At which pressure does the mean nearest-neighbour distance of La2CoSnO6 (Fm-3m) reach 2.1728 Å, within 0.0020 Å? We answer this with PET-OMat-S calculations in UPET 0.3.1. The choice of settings is limited to 0, 2.5, 5 and 10 GPa.

We start at 0 GPa and obtain 2.1875 Å.
The value so far is too high. Since pressure usually brings the atoms closer together, the next run uses 2.5 GPa. It gives 2.1773 Å.
The step helped but was too small. At 5 GPa the result is 2.1648 Å.
The settings 2.5 GPa and 5 GPa are neighbours, and the target of 2.1728 Å lies between their results. Neither result is within the tolerance. The closest is 2.5 GPa, with 2.1773 Å. A straight line between the two results reaches the target at about 3.4 GPa.